Screening crystals that contain selenium by effective electron mass

This entry searches 13 crystals that contain selenium for one whose effective electron mass is 0.19 mₑ to within 0.02 mₑ. Candidates are calculated one after another with LDA, using GPAW with local orbitals. Atomic positions and cells were taken from a prior relaxation with r2SCAN+D3(BJ). Earlier calculations give the minimum direct gap of each candidate, as listed in the table below.

| candidate | minimum direct gap (eV) |
|---|---|
| H2SeO4 (P2_12_12_1) | 3.6 |
| Ga2TeSe (P6_3mc) | 0.4 |
| Ga3SbTe4Se2 (Pm) | 0.6 |
| H2Se (P4_2nm) | 3.4 |
| Al2SeS (Cm) | 2.1 |
| Bi6Te7Se2 (C2/m) | 0.4 |
| Ga4TeSe3 (P2/m) | 0.5 |
| GaIn3Se3S (Cm) | 0.4 |
| Sc4Bi2Te8Se (Cm) | 0.7 |
| ScAlSe3 (P3m1) | 1.0 |
| Hf2Se3S (Pm) | 0.6 |
| Sc3SbTe4Se2 (Pm) | 0.5 |
| As2Se3 (Pnma) | 0.7 |

Earlier results for crystals that contain selenium point to a tendency for the effective electron mass to be larger when the minimum direct gap is larger, and the search makes use of this.

The search opens with H2SeO4, for which the result is 0.61 mₑ. To bring the result down, a crystal with a smaller minimum direct gap is needed, and ScAlSe3, with a minimum direct gap of 1.0 eV, gives 0.20 mₑ. With this the result falls inside the tolerance, which identifies the crystal that was looked for.